Locating a prescribed effective hole mass within a set of crystals that contain magnesium

Out of 12 crystals that contain magnesium, one is sought whose effective hole mass equals 0.6 mₑ within 0.1 mₑ. The effective hole mass is computed candidate by candidate with GLLB-SC in GPAW 26.7.0. The atomic positions and cell shapes had been optimised with PBEsol in advance.

The band gap of every candidate is known from earlier calculations. The following table collects these values.

| candidate | structure | band gap (eV) |
|---|---|---|
| MgTi2GeO6 | R3 | 2.59 |
| Ca2MgC3N6 | C2/m | 6.61 |
| Mg5Zn3Cd2Te10 | Pm | 2.41 |
| MgS | P6_3mc | 6.35 |
| MgPb3Te2Se2 | P3m1 | 1.60 |
| MgZn5Te2S4 | P3m1 | 0.92 |
| MgCdTe2 | R3m | 2.41 |
| MgSiN2 | Pna2_1 | 6.70 |
| Mg2Cd2Te3Se | Fmm2 | 2.65 |
| MgZn5Te6 | P3m1 | 2.16 |
| Mg2TeSe | Cm | 4.11 |
| Mg3ZnSi4As8 | P1 | 1.97 |

In crystals that contain magnesium, the effective hole mass has mostly increased with the band gap in earlier results. The search relies on this tendency when choosing candidates.

First, MgS is examined. Its effective hole mass is 0.9 mₑ.

The result is above the target. Moving to a smaller band gap leads to Mg2TeSe, whose band gap is 4.11 eV. The calculation gives 0.7 mₑ.

It meets the target of 0.6 mₑ within the tolerance. The search ends after two runs.